Screening crystals of four elements for a chosen effective hole mass

Aim of this series: pick out, from 11 crystals of four elements, a crystal with an effective hole mass of 0.5 mₑ within 0.1 mₑ, calculating one candidate at a time with LAK in VASP.

The band gap of each candidate was already known from earlier calculations:

```
candidate	structure	band gap (eV)
ZrGe2SnO6	R3m	2.68
Y2Sc2InN5	R-3m	1.16
SrTiAl2O6	R32	2.04
GaBSbP	P3m1	1.10
Y3Al2InN6	P31m	1.77
KScTi2O6	Pmm2	3.45
BaHfAl2O6	P4/mmm	2.57
ScAlIn2N4	Cm	1.87
Hf2SiGeO8	Imm2	3.34
SrTi2PbO6	P-6m2	2.18
Sc2Al2InN5	R-3m	2.01
```

For crystals of four elements, earlier results showed band gap and effective hole mass rising together: where the band gap was larger, the effective hole mass was mostly larger as well. The candidates were chosen accordingly. First candidate: ZrGe2SnO6. Its effective hole mass came out as 2.2 mₑ. Result too high. Moved to a smaller band gap with GaBSbP (1.10 eV): 0.2 mₑ. Fitting a straight line to the last two results pointed to a band gap of about 1.34 eV. Next was Y2Sc2InN5, with 1.16 eV, the nearest available. Result: 0.5 mₑ. The value fell within the tolerance, so the search ended with this crystal.